At which pressure does the c-axis Drude plasma energy of Sn (I4_1/amd) come to 8.788 eV, within 0.020 eV? We answer this with PBEsol calculations in Quantum ESPRESSO. Runs are available at 0, 1, 2 and 3 GPa and at no other setting.

We start at 0 GPa and obtain 8.584 eV. The opening run at the edge of the range returns a value below the target. That leaves settings on one side only, and 2 GPa comes next, with a result of 8.830 eV. The runs at 0 GPa and 2 GPa enclose the target. We choose 1 GPa in between and obtain 8.719 eV. Between 1 GPa and 2 GPa, two adjacent settings, the result passes through 8.788 eV. Neither setting comes within the tolerance, and the search ends here. 2 GPa lies closest with 8.830 eV. A straight line through both results meets the target at about 1.6 GPa.